## Locating a crystal with a given density among crystals of space group C222_1

Which of 13 crystals of space group C222_1 has a density of 5.0 g/cm³, to within 0.2 g/cm³? We calculate the density with PET-OMat-S in UPET, one candidate at a time.

The table below gives the known mean atomic mass of each candidate.

| candidate | mean atomic mass (u) |
|---|---|
| BaTiO3 | 46.64 |
| SiSe2 | 62.01 |
| SiS2 | 30.74 |
| SnPb3C2 | 127.39 |
| NaLiIn2Se4 | 71.93 |
| Ba2SiGe3 | 86.77 |
| LaGaSb2 | 113.04 |
| SiGeO4 | 27.45 |
| SnO2 | 50.24 |
| ZnCdHgSe3 | 102.55 |
| CsLaSi4 | 64.03 |
| SiO2 | 20.03 |
| YGaSb2 | 100.54 |

Among crystals of space group C222_1, a higher mean atomic mass has mostly gone together with a higher density in earlier results, and we use this to choose. The first candidate is CsLaSi4, with a density of 4.3 g/cm³. The value is below the target, so we turn to a crystal with a higher mean atomic mass. For NaLiIn2Se4, at 71.93 u, the result is 3.9 g/cm³. Here the rule of thumb fails, since NaLiIn2Se4 moves the result away from the target. We bear in mind that the mean atomic mass is not all that counts and continue. To bring the value up, we pick Ba2SiGe3, whose mean atomic mass of 86.77 u is higher. This yields 5.1 g/cm³. This result is within the tolerance of the target value, so the search stops, having needed three runs.